# Share of Na replaced by K as a means of setting the density of Na2Se (antifluorite)

The question taken up next concerns Na2Se (antifluorite): which share of Na replaced by K gives it a density of 2.654 g/cm³, to within 0.010 g/cm³? It is settled by calculations with PET-OMAD-S in UPET 0.3.1. Calculations are available at 0, 12.5, 50, 87.5 and 100 % and at no other settings.

The first run, at 100 %, gives 2.367 g/cm³.

Since the first run sat at a limit of the range and undershot, the remaining candidates all lie on one side. Of these, 87.5 % comes next, with a result of 2.393 g/cm³.

The last step went in the right direction but not far enough, so the next run goes further, to 50 %. It gives 2.463 g/cm³.

That step was in the right direction, though too short. Going on to 0 % gives 2.660 g/cm³.

Here the result agrees with the target of 2.654 g/cm³ to within the tolerance, and the search closes after four runs.